**Finding the share of S replaced by Te that gives Ga2S3 (Cc) a desired density**

Calculations with PBE in the unnamed plane-wave code are used to determine the share of S replaced by Te at which Ga2S3 (Cc) reaches a density of 5.03 g/cm³, allowing a deviation of 0.09 g/cm³. Calculations are available only at 0, 33.3, 66.7, 83.3 and 100 %, so the answer can be given only in terms of these settings.

The first setting tried is 0 %, which gives 3.42 g/cm³. The opening run used a setting at the limit of the range, and its value turned out to be too low. This left only one side of the range open, so the search moved on to 33.3 %, where the value was 4.07 g/cm³.

From a straight line through the last two results, the target should be reached at about 82 %, and the run at the nearest available setting, 83.3 %, yields 4.98 g/cm³. No further calculation is required, as this result already lies within the tolerance.

All of the calculations mentioned in this section are gathered in the following table, which preserves the order in which they were made.

```
share replaced (%)  density (g/cm³)
0                              3.42
33.3                           4.07
83.3                           4.98
```